### The minimum direct gap across crystals that contain selenium and how to locate a target value

Among 11 crystals that contain selenium, we look for a minimum direct gap of 1.264 eV, within 0.080 eV. The minimum direct gap of each candidate is calculated in turn, with PBE in GPAW. Before these calculations, the structures had been relaxed with PBEsol, which is not the method used for the values here. To guide the search we use the mean atomic mass, already known for each candidate and listed below.

```
candidate   structure  mean atomic mass (u)
Mg3SeS2          P3m1                 36.00
Mg4TeSe2S        P3m1                 51.85
Zn4TeSe2S        P3m1                 72.39
ZnCd2Se3         Imm2                 87.85
Zn2TeSe         P-4m2                 84.33
Li2AlInSe4        I-4                 58.95
MgZnSe2          P3m1                 61.91
Pb4TeSeS2        C2/m                137.44
ZrHf2TiSe8      P-42m                 93.99
BeCdTeSe         Pmm2                 82.00
TiAg4Se2S2    P-42_1m                 77.93
```

Earlier results for crystals that contain selenium show that those with a higher mean atomic mass mostly have a smaller minimum direct gap. We use this to guide the choice.

The search starts at TiAg4Se2S2, and the minimum direct gap we obtain is 1.549 eV.

Since we are above the target, we move to a higher mean atomic mass. The candidate is ZnCd2Se3 (87.85 u), and it gives 0.743 eV.

A straight line through the last two results puts the target at a mean atomic mass of about 81.44 u. Of the candidates left, BeCdTeSe comes nearest, with 82.00 u, and it gives 1.091 eV.

After three runs, the search ends without a match. The results so far, together with the rule that guided the search, place the wanted crystal at a mean atomic mass between 77.93 u and 82.00 u, but none of the untried candidates falls in that range. The closest result was that of BeCdTeSe, at 1.091 eV.